**Finding the right biaxial strain in the (010) plane for a chosen minimum direct gap in HfGeO4 (Cmmm)**

The question is simple: for which biaxial strain in the (010) plane does the minimum direct gap of HfGeO4 (Cmmm) come to 3.638 eV, within a margin of 0.020 eV? Calculations with HSE06@PBE in GPAW supply the answer. Before any of these values were calculated, the structures were relaxed using PBEsol. The calculations can only be run at a fixed set of settings, however: -2.4, -1.6, -0.8 and 0 %.

The first run, at -2.4 %, gives 3.801 eV.

The search began at an extreme setting, and the result came out too high. That leaves settings on one side only. Trying -1.6 % next gives 3.686 eV.

We are heading the right way but have not gone far enough, so -0.8 % comes next. It gives 3.562 eV.

Neither -1.6 % nor -0.8 % will do, although the target of 3.638 eV sits between their results. These are neighbouring settings, so nothing in between is available. The best that can be offered is -1.6 %, at 3.686 eV, while a linear estimate places the ideal setting near -1.29 %.